At which biaxial strain in the (001) plane does the mean nearest-neighbour distance of ZrNbN2 (I4_1/amd) reach 2.2064 Å, within 0.0010 Å? This was determined with PET-OMAD-S calculations in UPET. At 0, +1, +2 and +3 %, and at no other setting, runs could be performed.

Starting at +3 %, the calculation yields 2.1989 Å. Here the opening run sat at a limit of the range and came out too low. The search therefore turns to the remaining side, where +2 % gives 2.2069 Å. The result meets the target of 2.2064 Å within the tolerance, which ends the search.